This search looked among 14 elemental crystals for one with a density of states at the Fermi level of 0.489 states/eV per atom, within 0.050 states/eV per atom, calculating one candidate after another with PBEsol in VASP.

Earlier calculations had already given the mean nearest-neighbour distance of every candidate. These values are listed below.

| candidate | structure | mean nearest-neighbour distance (Å) |
|---|---|---|
| Ni | I4/mmm | 2.399 |
| Ta | fcc | 2.954 |
| Ti | P6/mmm | 2.667 |
| As | Pm-3m | 2.694 |
| Fe | fcc | 2.410 |
| Ni | bcc | 2.385 |
| Sb | Pm-3m | 3.063 |
| Mn | hcp | 2.435 |
| Al | fcc | 2.841 |
| Sn | diamond | 2.831 |
| Ta | bcc | 2.841 |
| Ni | Cmcm | 2.367 |
| Rh | fcc | 2.672 |
| In | Pm-3m | 3.011 |

The choice was guided by earlier results for elemental crystals, in which a larger mean nearest-neighbour distance mostly went with a lower density of states at the Fermi level. For Fe, the first candidate, the density of states at the Fermi level came out as 1.664 states/eV per atom. The result was too high. Next came Ta (fcc), with a larger mean nearest-neighbour distance of 2.954 Å, which gave 1.173 states/eV per atom. Being too high, the result pointed to a larger mean nearest-neighbour distance. Sb (3.063 Å) was calculated next and gave 0.468 states/eV per atom. This was the crystal that was sought, and the search stopped after three runs.